The target is a minimum direct gap of 3.487 eV, with a tolerance of 0.200 eV. The candidates are 14 crystals of space group I-4. The minimum direct gap comes from r2SCAN calculations in VASP 6.6.1, one crystal at a time. The mean atomic mass is available for all candidates before the search. The list follows.

```
candidate   mean atomic mass (u)
Mg2VGaP4                    36.6
Si2Ge4SnPb                  84.1
CaGa2Se4                    70.8
Ga2CuAgSe4                  78.3
Hf2TaAlO8                   57.7
ZrCuAgHgS4                  73.9
LiSiBS4                     24.9
Ga2CdTe4                   108.9
YHf2TaO8                    62.9
Al2HgS4                     54.7
CuAgHgGeS4                  71.6
GaIn4P5                     68.4
AlAsO4                      27.7
NaLaW2O8                    54.8
```

Among crystals of space group I-4, those with a higher mean atomic mass mostly have a smaller minimum direct gap. The search uses this as a guide.

GaIn4P5 is calculated first. It gives 1.239 eV.

Too low. Mg2VGaP4 is chosen next for its lower mean atomic mass of 36.6 u. The result is 0.738 eV.

Mg2VGaP4 did not behave as the rule of thumb expects. Its result went further from the target. So the mean atomic mass alone does not decide. Since the value is too low, the next candidate should have a lower mean atomic mass. LiSiBS4 (24.9 u) is chosen and gives 3.461 eV.

The search ends with this crystal, after three runs. Its result is within the tolerance.